One at a time, 13 crystals that contain germanium are calculated with EV93 in VASP 6.6.1 until one gives a band gap of 1.6 eV within 0.1 eV. Crystal structures were relaxed beforehand with r2SCAN.

Known values of mean atomic mass for all candidates are given in the following table.

```
candidate  structure  mean atomic mass (u)
Au2GeSe3        Imm2                117.25
Li2GeSe3        Imm2                 53.90
SiGe           P-6m2                 50.36
Al2GeSe        I-42d                 51.39
Ti2SiGeO8      I-4m2                 27.04
SiGeSn2O8      I-4m2                 38.84
Ru2SiGe      Heusler                 75.71
Ru2SiGe        P-3m1                 75.71
GeSe2          I-42d                 76.86
Ge2Sn           C2/m                 87.99
MgGeSnS3        P3m1                 51.97
SiGe           P-3m1                 50.36
SiGe            Pmma                 50.36
```

The choice of candidates relies on a trend from earlier results for crystals that contain germanium: a higher mean atomic mass mostly goes with a smaller band gap.

Starting with Ru2SiGe (Heusler) yields 0.0 eV. A lower mean atomic mass is needed, and SiGeSn2O8 (38.84 u) is calculated next, returning 2.1 eV. A higher mean atomic mass is needed, and Al2GeSe (51.39 u) is calculated next, returning 1.6 eV. Matching the target of 1.6 eV, this crystal is the one sought, found after three runs.